### Finding the biaxial strain in its plane that gives PtSe2 (single layer) a chosen maximum zone-centre phonon frequency without LO shift

The aim here is to find the biaxial strain in its plane at which PtSe2 (single layer) has a maximum zone-centre phonon frequency without LO shift of 162.80 cm⁻¹, within 0.70 cm⁻¹. The maximum zone-centre phonon frequency without LO shift was calculated with SevenNet-0 in SevenNet 0.13.0. The setting can take only the values -2, -1, 0, +1 and +2 %, and no other values were available for the calculations.

At -2 %, the first calculation yields 176.36 cm⁻¹. Because the first run was made at an extreme setting and its value came out too high, the search can move in one direction only. With -1 %, the result is 172.74 cm⁻¹. A straight line through the last two runs reaches the target at about +1.7 %. The nearest available setting is +2 %, which gives 162.66 cm⁻¹. This is within the tolerance, so the search is complete.

The following table gives the complete list of runs, kept in the order in which they were done.

```
strain (%)  max. phonon at Γ, no LO shift (cm⁻¹)
-2                                        176.36
-1                                        172.74
2                                         162.66
```